To establish the pressure that gives In3Ni2Pd (Cmmm) a density of 8.80 g/cm³ (tolerance 0.04 g/cm³), a series of PBEsol calculations was performed with VASP 6.6.1. Runs are available at 0, 3, 6 and 12 GPa and at no other settings.

The search started at 12 GPa, where the value obtained was 9.57 g/cm³. The value obtained so far was too high. Since pressure raises the density, the next run used 3 GPa, which gave 9.02 g/cm³.

A straight line through the last two points reaches the target at about −0.6 GPa. The nearest available setting is 0 GPa, which gave 8.81 g/cm³. This meets the target: at 0 GPa, the value is 8.81 g/cm³, reached after three runs.